Candidates among crystals of two elements for a set maximum instantaneous d-shell moment

The search covers 9 crystals of two elements. The goal is a maximum instantaneous d-shell moment within 0.1 μB of 0.6 μB, computed with PBEsol+DMFT in w2dynamics for one candidate after another. All structures were taken from an earlier relaxation with PBEsol. DMFT describes the paramagnet at 600 K.

Known maximum lasting d-shell moments from earlier calculations, one per candidate:

```
candidate           max. lasting moment of a d shell (μB)
Co3Mo (P6_3/mmc)                                    0.240
Co7Ni (Fm-3m)                                       0.732
CuS (zinc blende)                                   0.030
CrS (NiAs type)                                     2.858
YFe2 (cubic Laves)                                  1.133
Mn3Ga (Cu3Au type)                                  1.858
MnCo (R-3m)                                         0.854
Nb2Co7 (C2/m)                                       0.412
MnCo (CsCl type)                                    3.136
```

Earlier results for crystals of two elements show that those with a larger maximum lasting d-shell moment mostly have a larger maximum instantaneous d-shell moment. This guides the choice.

The first calculation, for Co7Ni, gives a maximum instantaneous d-shell moment of 1.6 μB. The last result is above the target, so CuS follows, whose maximum lasting d-shell moment of 0.030 μB is smaller. It yields 0.6 μB. This is the crystal the search was looking for. It took two runs.